Search for a target volume per atom among crystals that contain nitrogen

The question was which of 10 crystals that contain nitrogen had a volume per atom of 14.630 Å³, within 0.300 Å³. I calculated the volume per atom for one candidate at a time with PBE+D4 in CP2K 2026.2.

Here is the mean atomic mass for each candidate, which was known beforehand.

| candidate | mean atomic mass (u) |
|---|---|
| Al4As2PN (I-4) | 38 |
| B3PN2 (Amm2) | 15 |
| Ga3AsN2 (Imm2) | 52 |
| Si2N2O (Cmc2_1) | 20 |
| AlBN2 (P-6m2) | 16 |
| Al3Ga4As3N4 (Cm) | 46 |
| InBPN (P3m1) | 43 |
| LaSbBr2N2 (Pmm2) | 75 |
| InN (zinc blende) | 64 |
| Al2PN (Pmc2_1) | 25 |

Among crystals that contain nitrogen, earlier results showed mean atomic mass and volume per atom mostly rising together: a higher mean atomic mass usually meant a larger volume per atom. This guided the choice.

1. I started with LaSbBr2N2, which gave 24.574 Å³.
2. The result was above the target, so the next candidate needed a lower mean atomic mass. I chose Al2PN (25 u), which gave 14.624 Å³.

Since that was close enough to 14.630 Å³, this crystal was the one sought.